# Screening crystals that contain tungsten for a chosen mean nearest-neighbour distance

Which of these 14 crystals that contain tungsten has a mean nearest-neighbour distance of 2.2194 Å, within 0.0300 Å? We calculate the mean nearest-neighbour distance one candidate at a time with SevenNet-l3i5 in SevenNet 0.13.0.

The mean atomic mass of each candidate is already known and listed here.

| candidate | structure | mean atomic mass (u) |
|---|---|---|
| Hf2VWO8 | C222 | 60.0 |
| NiWSi | Amm2 | 90.2 |
| Ta2W3 | R-3m | 182.7 |
| Ta2WC3 | C2/m | 97.0 |
| TaW5 | Cmmm | 183.4 |
| WMo3 | Immm | 117.9 |
| NbWMo | I4mm | 124.2 |
| V7WCN5 | Amm2 | 44.5 |
| Nb2WCN2 | Ima2 | 68.3 |
| TaNb2Ru2W | P4mm | 125.5 |
| W3MoB8 | P3m1 | 61.2 |
| Nb2WMo3 | Cmm2 | 109.6 |
| RuW7 | Im-3m | 173.5 |
| WGe2 | I4/mmm | 109.7 |

Earlier results for crystals that contain tungsten show that those with a higher mean atomic mass mostly have a larger mean nearest-neighbour distance. We use this to choose the next candidate.

The first candidate is Hf2VWO8, and its mean nearest-neighbour distance comes out as 2.0218 Å.

That is too low, so the next pick has a higher mean atomic mass: NiWSi, at 90.2 u. It gives 2.4062 Å.

A linear estimate through the last two points suggests a mean atomic mass near 75.5 u. Nb2WCN2, with 68.3 u, is the nearest candidate left, and it gives 2.2137 Å.

The search stops with this crystal, since it is the one we were looking for.